### Searching over biaxial strain in the (0001) plane for a target band gap in MgZn2O3 (P-3m1)

I looked for the biaxial strain in the (0001) plane at which MgZn2O3 (P-3m1) has a band gap of 1.62 eV, allowing 0.02 eV either way, and used PBE in Elk for every run. Before these calculations, the crystal structures were relaxed with PBEsol. The available settings are 0, +1.5, +3 and +4.5 %. No runs are possible between or beyond these values.

At 0 %, the first run gave 1.96 eV.

The first run, made at the limit of the available settings, produced a value that was too high. All remaining candidates therefore lay on one side of it, and of these I took +1.5 %, which gave 1.88 eV.

That moved toward the target without reaching it. I continued to +3 % and got 1.77 eV.

Following a straight line through the last two runs leads to about +5.0 %. The nearest available setting, +4.5 %, gave 1.61 eV.

Since this lies within the tolerance, no further runs were needed. The search took four runs in total.